A search is made among 9 crystals of three elements for a Young's modulus of 405 GPa, within 8 GPa. One candidate at a time is calculated, with PET-MAD-S 1.6 in UPET.

The candidates and their mean nearest-neighbour distance, taken from earlier calculations:

\begin{tabular}{lrr}
\hline
candidate & structure & mean nearest-neighbour distance (Å) \\
\hline
TaVGe & P3m1 & 2.57 \\
HfTaMo4 & Cmmm & 2.75 \\
Sc3ZrN4 & Pm-3m & 2.26 \\
RuSiGe & P4/nmm & 2.42 \\
Cs3BrCl2 & Immm & 3.50 \\
HfNbAl6 & C2/m & 2.73 \\
Sr2LiPt & R3m & 2.89 \\
Si2Ge3Pb5 & Cm & 2.63 \\
Ga2InBi3 & P3m1 & 2.78 \\
\hline
\end{tabular}

Previous results for crystals of three elements indicate that a larger mean nearest-neighbour distance mostly comes with a lower Young's modulus. Candidates were chosen with this in mind.

Ga2InBi3 is calculated first. Its Young's modulus comes out as 55 GPa. The value lies below the target. A smaller mean nearest-neighbour distance is therefore sought, and Sc3ZrN4, at 2.26 Å, gives 409 GPa. This crystal matches the target, so the search is stopped. Total: two runs.